## Selecting crystals that contain silicon by minimum direct gap

The minimum direct gap of 13 crystals that contain silicon is calculated one by one with SCAN in VASP 6.6.1 until one comes to 6.86 eV within 0.20 eV. Earlier calculations give the mean nearest-neighbour distance of each candidate, listed below.

```
candidate   structure  mean nearest-neighbour distance (Å)
BeSiN2          I-42d                               1.7460
SiSe2          P3_221                               2.2950
BaNa2SiSe4      I-42m                               2.5528
SiGeO4          F-43m                               1.6193
Si5Sn           I-4m2                               2.4032
SiPbO4           Cmmm                               1.8482
SiGeO4           P321                               1.6569
TiSiC2           P3m1                               1.9133
BaNa2SiTe4      I-42m                               2.7839
SiO2           P3_221                               1.6095
SiS2           P3_221                               2.1344
Si3Ge             R3m                               2.3597
SiSn            P-6m2                               2.4794
```

Earlier results for crystals that contain silicon show that those with a larger mean nearest-neighbour distance mostly have a smaller minimum direct gap. This trend guides the choice of candidates, and it applies only to crystals that contain silicon. Starting with Si3Ge, the calculated minimum direct gap is 1.47 eV. Below target, so a smaller mean nearest-neighbour distance is needed. SiO2, at 1.6095 Å, gives 6.83 eV. The search stops here, since this crystal meets the target. Total: two runs.